The search covers 9 crystals of four elements, with the aim of finding a band gap of 1.752 eV (tolerance 0.100 eV). Candidates were calculated one after another with PBEsol in GPAW. The calculations used crystal structures that had been relaxed with r2SCAN. Each candidate is listed below with its mean atomic mass, which was available before the search.

| candidate | structure | mean atomic mass (u) |
|---|---|---|
| Mg5Zn3Se4S4 | Cm | 47.61 |
| ZrSn2PbO6 | Fm-3m | 63.18 |
| NaScW2O8 | I-4 | 46.97 |
| CsAg2I2Br | Cmcm | 113.73 |
| CsCdIBr2 | P4/mmm | 106.41 |
| ZrCdCu2Se4 | I-42m | 80.83 |
| SrZr2PbO6 | P4/mmm | 57.33 |
| AlGa2InAs4 | Amm2 | 72.62 |
| ZrTa3Nb4N8 | P3m1 | 69.86 |

For crystals of four elements, earlier results indicate that the band gap tends to be smaller when the mean atomic mass is higher. This was used to select the next candidate.

The first candidate is ZrTa3Nb4N8, with a band gap of 0.000 eV.

This is below the target, so a crystal with a lower mean atomic mass was chosen next: NaScW2O8, whose mean atomic mass is 46.97 u. It gives 3.213 eV.

Linear estimate: a mean atomic mass of about 57.38 u. Nearest remaining candidate: SrZr2PbO6, with 57.33 u. Result: 3.044 eV.

Since the value exceeds the target, ZrSn2PbO6 was taken next because of its higher mean atomic mass of 63.18 u. The result is 1.691 eV.

The result matches the target of 1.752 eV within the tolerance, so this is the crystal sought.